Among 11 crystals that contain tungsten, we seek one whose mean nearest-neighbour distance equals 2.7164 Å within 0.0300 Å. The mean nearest-neighbour distance is computed with rSCAN in VASP 6.6.1, for a single candidate per run.

Each candidate is listed below with its mean atomic mass, which is known in advance.

```
candidate  structure  mean atomic mass (u)
ReWMoO9         P3m1                 50.83
HfWSi           I4mm                130.14
Ru3W        P6_3/mmc                121.76
NbW        CsCl type                138.37
TaWSb2         P-6m2                152.08
W2MoN3         P-6m2                 84.28
WC           WC type                 97.93
NbW2          I4/mmm                153.53
Al10WMo         P312                 45.80
WO3        ReO3 type                 57.96
WMoAs2P2          Cm                 81.93
```

For crystals that contain tungsten, earlier results indicate that the mean nearest-neighbour distance is mostly larger when the mean atomic mass is higher. The next candidate is chosen with this in mind.

1. Run 1: WMoAs2P2, which gives 2.3520 Å.
2. That is too low, so a crystal with a higher mean atomic mass is next: Ru3W, with a mean atomic mass of 121.76 u. It gives 2.6771 Å.
3. Joining the two latest results by a straight line, we expect the target near a mean atomic mass of 126.57 u. We take HfWSi, whose mean atomic mass of 130.14 u is nearest, and obtain 2.6914 Å.

Hence this crystal is the one we set out to find, and the search ends.